Out of 10 crystals of space group P6/mmm, which one has a density of 4.6 g/cm³ within 0.4 g/cm³? Candidates are calculated one at a time with revTPSS in VASP 6.6.1 to answer this.

For all candidates the mean atomic mass is known in advance, as shown in the following table.

| candidate | mean atomic mass (u) |
|---|---|
| Ti | 48 |
| MoB2 | 39 |
| LaIr3Si2 | 129 |
| Zr | 91 |
| LaIr5 | 183 |
| ScB2 | 22 |
| ScAl2 | 33 |
| YSi2 | 48 |
| ScGa2 | 61 |
| LaCu5 | 76 |

Earlier results for crystals of space group P6/mmm show that those with a higher mean atomic mass mostly have a higher density, which helps guide the choice of the next candidate.

Starting with ScAl2, the calculation gives 3.0 g/cm³. That is too low, so the next candidate should have a mean atomic mass that is higher: Ti, with 48 u. It gives 4.8 g/cm³. That matches the target of 4.6 g/cm³, and the search ends after two runs.